A shear modulus of 38.39 GPa, to within 2.00 GPa, is the aim of a search among 10 crystals that contain platinum. Candidates are calculated one at a time with SevenNet-l3i5 in SevenNet. The table below lists the volume per atom of the candidates as known from earlier calculations.

```
candidate,volume per atom (Å³)
CoPdPt2Si4 (Pm),14.39
Y2NiPtSb2 (P-4m2),22.86
NiPd3Pt2Si3 (Amm2),14.10
Al4CoNi2Pt (P4mm),12.62
MnFeCoPt (Pmmm),12.54
Co2Pt2Si3Ge (Pm),13.76
CoNi3PdPt3 (P-4m2),13.21
CoNi2Pt (Pmmm),12.21
CdPtPb (P4/nmm),24.77
Al3CuPt (P-3m1),15.74
```

The choice is guided by earlier results for crystals that contain platinum, in which those with a larger volume per atom mostly have a lower shear modulus. A shear modulus of 78.70 GPa is obtained for the first candidate, CoNi3PdPt3. This is too high, so a crystal with a larger volume per atom is taken next: Y2NiPtSb2, with 22.86 Å³. It gives 34.97 GPa. This is too low, so a crystal with a smaller volume per atom is taken next: Al3CuPt, with 15.74 Å³. It gives 32.46 GPa. The value obtained for Al3CuPt does not follow the expected tendency and moves away from the target. The volume per atom alone is thus not decisive, and the search proceeds. As the value is too low, CoPdPt2Si4 is calculated next, its volume per atom being smaller at 14.39 Å³. The result is 37.10 GPa. This crystal matches the target of 38.39 GPa, and the search is stopped.